## Tuning the lattice parameter a of Ag (fcc) by pressure

The aim here is to find the pressure at which the lattice parameter a of Ag (fcc) reaches 4.060 Å, within 0.006 Å. The calculations use r2SCAN in VASP. Only the settings 0, 2.5, 5 and 7.5 GPa were available for the calculations.

At 5 GPa, the first calculation gives 4.048 Å.
The value so far is too low. Since pressure usually shortens the lattice parameters, the next setting should lie on the side that corrects this, so we try 2.5 GPa, which gives 4.076 Å.
The search ends without a match. The target of 4.060 Å falls between the results for the neighbouring settings 2.5 GPa and 5 GPa, but both miss it by more than the tolerance. Of the two, 5 GPa comes closest with 4.048 Å, and a straight line between them meets the target at about 3.9 GPa.